Using r2SCAN in GPAW 26.7.0, the minimum direct gap is calculated for candidates from 13 crystals that contain aluminium in turn until one lies within 0.100 eV of 3.092 eV. Earlier calculations provide the formation energy of all candidates. They are collected in the table below.

```
candidate	structure	formation energy (eV/atom)
YAlInN3	Imm2	-0.91
AlInO3	R3c	-2.50
AlCuF4	P-43m	-2.70
TaAl2BiO8	P2	-2.52
TaNbAl2O8	P2	-3.13
AlInCu2Te4	I-4	-0.40
AlGaIn2As4	Cm	-0.46
Al4SeC2S	I-4	-0.67
ScAlP2	P3m1	-0.90
AlN	rock salt	-1.43
Sc3AlCd2O8	R-3m	-2.98
Al5InAs5P	Cm	-0.60
Al3As2P	P3m1	-0.67
```

The candidates are crystals that contain aluminium. For such crystals that contain aluminium, earlier results link a higher formation energy with a smaller minimum direct gap in most cases. The choice relies on this link.

Starting with AlGaIn2As4, the result is 0.715 eV.

To bring the value up, AlInO3 is calculated next, with a lower formation energy of -2.50 eV/atom. It yields 3.153 eV.

This crystal meets the target, which ends the search.